For WMo3Se2S6 (Cm), the pressure that gives a lattice parameter c of 5.4589 Å, within 0.0040 Å, is sought with r2SCAN+D3(BJ) calculations in VASP 6.6.1. The search is limited to runs at 0, 2, 4 and 6 GPa.

The first run, at 2 GPa, gives 5.5108 Å.

It is known that pressure usually shortens the lattice parameters. With the current value too high, the next setting is 4 GPa, giving 5.4827 Å.

A straight line through the last two runs reaches the target at about 5.7 GPa. The nearest available setting, 6 GPa, gives 5.4565 Å.

The result lies within tolerance, and the search is complete after three runs.